rev-vdW-DF2 calculations with VASP locate the biaxial strain in the (0001) plane giving Si4SnPbC4 (P3m1) a mean nearest-neighbour distance of 2.0052 Å (tolerance 0.0006 Å). Calculations are available only at 0, +0.8, +1.6 and +2.4 %.

A first calculation at 0 % yields 2.0011 Å.
The result so far is too low. Given that stretching a crystal usually moves its atoms apart, +0.8 % is run next and yields 2.0051 Å.
With this result within tolerance, the search for 2.0052 Å ends.